Here the goal is a mean nearest-neighbour distance of 2.676 Å for Ru (hcp), to within 0.001 Å, by adjusting the pressure. I did the calculations with GFN1-xTB in tblite 0.8.0. For this I'm restricted to runs at 0, 1.5, 3 and 4.5 GPa.

First I tried 0 GPa. That gives 2.687 Å. The result so far is too high, and pressure usually brings the atoms closer together. That points to 1.5 GPa, and the run there gave 2.681 Å. A linear estimate from the last two runs gives roughly 2.8 GPa, so the next run was at 3 GPa, the closest I can do, with 2.675 Å. That is within the tolerance, so I stopped there.